Problem: find the pressure for which the lattice parameter a of ZnCd5SeS5 (P3m1) is 4.149 Å, within 0.002 Å. Method: calculations with PBE, carried out in the unnamed code. Keep in mind that the crystal can be computed at 0, 0.5, 1 and 1.5 GPa only.

We start at 1.5 GPa. The result is 4.122 Å. It is known that pressure usually shortens the lattice parameters. Since the value so far is too low, this points the search toward 0.5 GPa, and that setting gives 4.148 Å. The search is therefore complete after two runs, with the result within the tolerance.